Which thickness of a film with (110) faces gives CdS (zinc blende) a band gap of 1.48 eV, to within 0.02 eV? Runs with PBE in GPAW 26.7.0 settle the question. The crystal structures were relaxed with PBEsol before these calculations. For this task, you pick your runs from 6.2, 10.3, 14.4 and 18.6 Å and from nothing else.

You start at 18.6 Å and obtain 1.39 eV. The first value is too low, and the setting behind it already lies at the edge of the range. The remaining candidates all lie on one side, and 14.4 Å comes next. It yields 1.48 eV. That meets the target within the tolerance. The search ends here, after two runs.